**The effective electron mass of crystals of three elements: a search for a given value**

To find a crystal among 11 crystals of three elements with an effective electron mass of 0.16 mₑ, within 0.02 mₑ, the candidates were calculated one by one with r2SCAN, using VASP 6.6.1. The crystal structures had been relaxed with r2SCAN+rVV10 before these calculations were made.

Before the search, the band gap of every candidate was available from earlier work, and these values were tabulated as follows.

```json
[
  {"candidate": "Pb3SO6 (Cmcm)", "band gap (eV)": 3.09},
  {"candidate": "MoTe4Br (P-1)", "band gap (eV)": 0.97},
  {"candidate": "Sr3PbO4 (Amm2)", "band gap (eV)": 2.22},
  {"candidate": "Pb2OF2 (C2/m)", "band gap (eV)": 3.16},
  {"candidate": "CdSn5S6 (Pm)", "band gap (eV)": 0.73},
  {"candidate": "SrPbO2 (Pmc2_1)", "band gap (eV)": 1.73},
  {"candidate": "MgSnO2 (P4/nmm)", "band gap (eV)": 2.30},
  {"candidate": "GeSnS3 (P2_1/c)", "band gap (eV)": 1.67},
  {"candidate": "Ge2Sb2Se5 (P-3m1)", "band gap (eV)": 0.34},
  {"candidate": "Lu2Ge2O5 (P-3m1)", "band gap (eV)": 0.77},
  {"candidate": "GeBi2Se4 (R3m)", "band gap (eV)": 0.35}
]
```

In selecting candidates, I relied on the trend found earlier for crystals of three elements: those with a larger band gap mostly showed a larger effective electron mass. The first candidate was MgSnO2, whose effective electron mass came out as 0.60 mₑ. To bring the value down, the search moved to a smaller band gap: CdSn5S6, with 0.73 eV, gave 0.37 mₑ. The result was too high. A candidate with a smaller band gap was therefore chosen, Ge2Sb2Se5 at 0.34 eV, and it gave 0.16 mₑ. With this result the crystal being looked for had been found, after three runs.